Target: a volume per atom of 13.408 Å³ for Zn3Pt3Si2 (Pmmm), within 0.040 Å³. The pressure is varied in PBEsol runs with VASP. The only available settings are 0, 4, 8 and 12 GPa.

The first run, at 0 GPa, gives 13.959 Å³. Pressure lowers the volume per atom. With the current value too high, the next setting is 8 GPa, which yields 13.394 Å³. This meets the target of 13.408 Å³ within tolerance, and no further runs are needed. Interpolation between the runs puts exactly 13.408 Å³ at about 7.80 GPa.